Al2SbP (R3m): search over thickness of a film with (11-20) faces for a target ionisation energy

Aim of this series: the thickness of a film with (11-20) faces giving Al2SbP (R3m) an ionisation energy of 5.176 eV within 0.020 eV, found from runs with r2SCAN+D3(BJ) in the unnamed code. We could run the calculations at 6.2, 10.3, 14.4 and 18.5 Å, and at no other settings.

The first run, at 18.5 Å, gave 4.918 eV. The first run had used a setting at one end of the range, and its result was too low. Only settings on one side were left, so 14.4 Å came next. It gave 5.018 eV.

Right direction, too short a step. Continued to 6.2 Å: 5.306 eV. The target lay between the results at 6.2 Å and 14.4 Å, so the next run was at 10.3 Å, between them. It gave 5.180 eV. The result lay within the tolerance, so the search stopped there.